Search for a specified bulk modulus in crystals that contain chlorine

Which of 9 crystals that contain chlorine has a bulk modulus of 28.72 GPa, within 0.30 GPa? We answer this by calculating the bulk modulus of one candidate after another with r2SCAN+D3(BJ) in the unnamed code. The following table lists the volume per atom of the candidates, taken from earlier calculations.

```
candidate	structure	volume per atom (Å³)
HgH4C3NCl2	P-1	13.74
CdHgCl4	C2/m	25.25
KNa2Cl3	Immm	24.54
Hg3BiSbS2Cl8	Cm	26.61
MgCdCl4	C2/m	23.51
Hg3Bi2S2Cl8	C2/m	26.66
ZnCdCl4	C2/m	22.91
Hg3Sb2S2Cl8	C2/m	26.59
CuH12C4N20Cl2	P4nc	9.94
```

For crystals that contain chlorine, earlier results indicate that the bulk modulus is mostly higher where the volume per atom is larger. This trend guides the search.

We start with HgH4C3NCl2, which gives 13.00 GPa.

This is below the target, so a crystal with a larger volume per atom is next: Hg3BiSbS2Cl8, with 26.61 Å³. It gives 28.52 GPa.

This matches the target of 28.72 GPa, so the search ends with this crystal.